Which biaxial strain in the (001) plane gives ZnSe (zinc blende) a density of 5.203 g/cm³? We accept any result within 0.009 g/cm³. To find out, we run Stillinger-Weber calculations in LAMMPS. Only the following settings can be chosen for a run: 0, +1.2, +2.4 and +3.6 %.

The first run is at 0 %. It gives 5.263 g/cm³. The current value is too high. Here the physics helps, since stretching a crystal usually lowers its density. The next setting is therefore +1.2 %. It gives 5.202 g/cm³. This value lies within the tolerance. The search ends after two runs.